I look for the thickness of a film with (010) faces at which the density of states near the Fermi level of Ta2NbCN2 (Amm2) comes to 0.393 states/eV per atom, within 0.010 states/eV per atom, using PBEsol in CP2K 2026.2. The geometries used here had been relaxed with r2SCAN in advance. I could only run the calculations at 4.6, 9.2, 13.7 and 18.3 Å.

Starting at 9.2 Å, I get 0.500 states/eV per atom. Too high so far. Since a single run does not fix the direction, I run at 13.7 Å as well and get 0.389 states/eV per atom. With this, the search is done. The result is within the tolerance, and it took two runs.